Among 13 films with (010) faces, I wanted one with an ionisation energy of 6.14 eV, to within 0.10 eV. The ionisation energy was calculated with LDA in GPAW for one candidate at a time. Before these calculations, the structures had been relaxed with r2SCAN.

I collected the band gap of the candidates from earlier calculations in this table:

| candidate | crystal structure | film | band gap (eV) |
|---|---|---|---|
| SiGe5(010) | Imm2 | 18.2 Å, H-capped | 0.53 |
| PbO2(010) | Pbcn | 5.9 Å | 0.40 |
| Si3Ge(010) | Pmc2_1 | 13.4 Å, H-capped | 0.59 |
| ZrHfO4(010) | Pmmn | 3.6 Å | 3.49 |
| GaIn2SbAs2(010) | Imm2 | 12.9 Å | 0.47 |
| Al2GaAs2P(010) | Imm2 | 17.8 Å | 0.96 |
| PbF2(010) | Pnma | 9.6 Å | 4.08 |
| ZrGeO4(010) | P2_1/c | 7.0 Å | 2.56 |
| Ga4InP5(010) | Cm | 7.8 Å | 1.20 |
| TiO2(010) | Pbca | 13.8 Å | 2.24 |
| AgSbSe(010) | Pnma | 4.3 Å | 0.42 |
| Ga3AlN4(010) | Cm | 7.9 Å | 1.95 |
| SiGeO4(010) | Cmmm | 12.3 Å | 2.29 |

The choice follows a trend seen earlier among films with (010) faces, where a larger band gap mostly goes with a higher ionisation energy.

I started with Ga4InP5(010), which gives 5.54 eV. To bring the value up I chose TiO2(010), with a larger band gap (2.24 eV). It gives 8.05 eV. Too high. I moved to Ga3AlN4(010), whose band gap is smaller at 1.95 eV, and got 6.04 eV. This crystal is the match, and the search is finished after three runs.